We searched 9 crystals of space group P4/mbm that contain silicon for a Young's modulus of 310.4 GPa (within 3.0 GPa). The Young's modulus of each candidate was computed in turn with PBEsol in VASP. For reference, the table below lists the formation energy of each candidate, taken from earlier calculations.

```
candidate	formation energy (eV/atom)
TiTa2Si2	-0.738
Ti2PtSi2	-0.968
Ti2RuSi2	-0.842
Zr2TiSi2	-0.918
Ti2WSi2	-0.740
Ti2IrSi2	-0.966
Ti2PdSi2	-0.867
TiNb2Si2	-0.831
Ti2TaSi2	-0.819
```

Earlier work on crystals of space group P4/mbm that contain silicon shows that their formation energy and Young's modulus mostly rise together: a higher formation energy tends to mean a higher Young's modulus. This informs our choice.

Calculating TiTa2Si2 first, we find a Young's modulus of 334.4 GPa. Being above the target, this calls for a candidate with a lower formation energy. Ti2TaSi2, at -0.819 eV/atom, gives 295.4 GPa. This is too low, so we turn to a crystal with a higher formation energy: Ti2WSi2, whose formation energy is -0.740 eV/atom. It gives 310.4 GPa. This meets the target of 310.4 GPa within the tolerance, so the search ends with this crystal.